At which biaxial strain in the (0001) plane does the volume per atom of Cu (hcp) reach 11.59 Å³, within 0.02 Å³? We answer this with SevenNet-0 calculations in SevenNet. We can run calculations at -1.6, -0.8, 0, +0.8 and +1.6 %, and at no other settings.

We start at 0 %, which gives 11.80 Å³. So far the value is too high. Since stretching a crystal usually gives it more volume, the next run moves to the side that this points to, with -0.8 %, and gives 11.70 Å³. From a linear estimate based on the last two runs, the target lies at about -1.68 %. Running at -1.6 %, the nearest available setting, yields 11.60 Å³. That is within the tolerance, so the search stops here.